## Finding the thickness of a film with (100) faces that gives W5Mo (C2/m) a target mean nearest-neighbour distance

We search for the thickness of a film with (100) faces that brings the mean nearest-neighbour distance of W5Mo (C2/m) to 2.643 Å within 0.003 Å, using PET-OMAD-S in UPET. Runs are available at 4.7, 9.5, 14.2 and 18.9 Å and at no other setting.

A first calculation at 14.2 Å gives 2.673 Å. Too high so far. Lacking a direction from a single run, we calculate at 18.9 Å and obtain 2.683 Å. The last step goes the wrong way, so we try 9.5 Å, on the other side. It gives 2.642 Å. The result lies within the tolerance, which ends the search after three runs.